Goal of this search: a lattice parameter a of 4.0799 Å for GeSnTeS (P4/mmm), with a tolerance of 0.0030 Å. The setting varied is pressure. Calculations use rev-vdW-DF2 in Quantum ESPRESSO. We may pick from 0, 1, 2 and 3 GPa. No other setting can be run.

The search begins at 0 GPa, with a result of 4.1476 Å. Here the result is too high. It is known that pressure usually shortens the lattice parameters. Following this, we try 1 GPa. It yields 4.1227 Å. Draw a straight line through the last two results. It hits the target at about 2.7 GPa. We run the nearest setting, 3 GPa, and get 4.0782 Å. That is close enough to 4.0799 Å. The search stops after three runs.